# Which of the crystals of space group Pmmm reaches the wanted net spin moment per atom?

Among 8 crystals of space group Pmmm, we look for a net spin moment per atom of 1.12 μB within 0.04 μB, running r2SCAN calculations in the unnamed code for one candidate at a time. Earlier calculations give the density of states near the Fermi level for each candidate, as the table lists.

```
candidate,DOS within 0.2 eV of the Fermi level (states/eV per atom)
MnZnNiRh,0.36
Hf3VN4,0.23
CoNiPd4Sn2,0.32
Fe2Co3Ni2Pt,0.65
MnAlNiRh,0.32
MnGaNiRh,0.33
MnFeNi3Pd3,0.47
MnInNiRh,0.31
```

The search relies on earlier results for crystals of space group Pmmm, in which a higher density of states near the Fermi level mostly comes with a larger net spin moment per atom.

Our first calculation, for Fe2Co3Ni2Pt, yields a net spin moment per atom of 1.63 μB. We are above the target and move to a lower density of states near the Fermi level: MnZnNiRh, at 0.36 states/eV per atom, yields 1.14 μB. With this result the crystal matches 1.12 μB, and the search stops after two runs.